Candidates: 9 crystals of space group P3m1. Target: a basal-plane phonon-limited hole mobility at 300 K of 189.38 cm²/(V s), within 9.00 cm²/(V s). Method PBEsol, code Quantum ESPRESSO, one candidate per run. Mobilities combine HSE06 bands (VASP) with GGA electron–phonon couplings (Quantum ESPRESSO).

Candidates and their effective hole mass, from prior calculations:

```
candidate,hole mass (mₑ)
AlBPN,0.394
GaBPN,0.393
ScAlGaN3,0.682
GaAlP2,0.322
ZnSiN2,0.638
Ga3AsP2,0.163
YScN2,0.444
ScAl2N3,1.756
Al2GaN3,0.715
```

For crystals of space group P3m1, previous results link a larger effective hole mass to a lower basal-plane phonon-limited hole mobility at 300 K in most cases, which informs the next choice.

1. Run 1 is ZnSiN2. Its basal-plane phonon-limited hole mobility at 300 K is 37.48 cm²/(V s).
2. The value is below the target, so GaAlP2 comes next. Its effective hole mass, 0.322 mₑ, is smaller, and its result is 189.83 cm²/(V s).

This is the crystal sought, and the search ends.